I sought, among 12 crystals that contain cadmium, a crystal with a band gap of 2.097 eV within 0.090 eV. The band gap was computed with PBE in VASP, one candidate at a time. I begin with the mean nearest-neighbour distance of the candidates, known from earlier calculations and given in the table below.

```
candidate           mean nearest-neighbour distance (Å)
MgCd2Se2S (Imm2)                                  2.555
Cd2SnO4 (Imma)                                    2.146
Ca2CdSnS4 (P4/mmm)                                2.845
CdSnSe2 (P3m1)                                    2.741
In2CdTe2Se2 (Aem2)                                2.710
MgGa4CdO8 (F-43m)                                 2.032
Al2Cd (I4/mmm)                                    2.892
ZnCdPb3Se5 (Cm)                                   2.776
CsYCdTe2Se (Cmcm)                                 2.987
Sr3CdF8 (Pm-3m)                                   2.459
Mg2Cd4Se5S (P3m1)                                 2.618
Cd4Te2SeS (P4/mmm)                                2.889
```

Earlier results for crystals that contain cadmium show that those with a larger mean nearest-neighbour distance mostly have a smaller band gap. I use this to guide the choice of the next candidate.

The search starts with Cd2SnO4. Its band gap is 0.213 eV. Since the value falls short of the target, the next candidate should have a smaller mean nearest-neighbour distance. I chose MgGa4CdO8 (2.032 Å) and obtained 2.148 eV. That matches the target of 2.097 eV, and the search among the crystals is complete.